The question is at which thickness of a film with (100) faces the work function of NbAsP (C2/m) equals 4.82 eV, to within 0.01 eV. It is answered by PBEsol calculations carried out in CP2K 2026.2. Structural relaxation was performed separately, with PBE. Runs are available only at the following settings: 4, 8, 12.1 and 16.1 Å.

At 8 Å, the calculated value is 4.78 eV.

This is below the target. One run does not show in which direction to move, so a second run is made at 12.1 Å. It gives 4.81 eV.

The tolerance is met. No further runs are made.